This search looks for a crystal with a density of 10.37 g/cm³, within 0.30 g/cm³, among 13 crystals that contain hafnium. The density is calculated with r2SCAN in VASP, one candidate at a time. The search uses the known mean atomic mass of each candidate, given below.

```
candidate    structure  mean atomic mass (u)
Sr2ZrHfP4         P2/m                    71
Hf2Mo2CN3         R-3m                    75
HfNbW2Si4         Pmm2                    94
HfTi4VN6          P3m1                    42
HfTiMo2           P2/m                   105
Zr2HfCN2         P-3m1                    67
Hf2TiVMo8        P-4m2                   102
Sr2ZrHfO6         P4mm                    54
HfTiSi4C6         P3m1                    34
Mg2HfGeO6           Cc                    40
HfMo2      cubic Laves                   123
HfSiC2            Pmm2                    58
ZrHfRe4         P6_3mc                   169
```

Among crystals that contain hafnium, a higher mean atomic mass mostly goes with a higher density. The search uses this to choose the next candidate.

The first calculation is for HfTiSi4C6. The density is 4.87 g/cm³. Since the value is too low, the next crystal needs a higher mean atomic mass. Hf2TiVMo8 has a mean atomic mass of 102 u. Its calculated value is 9.83 g/cm³. A straight line through the last two results puts the target at a mean atomic mass of about 109 u. Among the remaining candidates, HfTiMo2 comes nearest, at 105 u. It gives 10.21 g/cm³. This crystal meets the tolerance. The search among candidates is complete.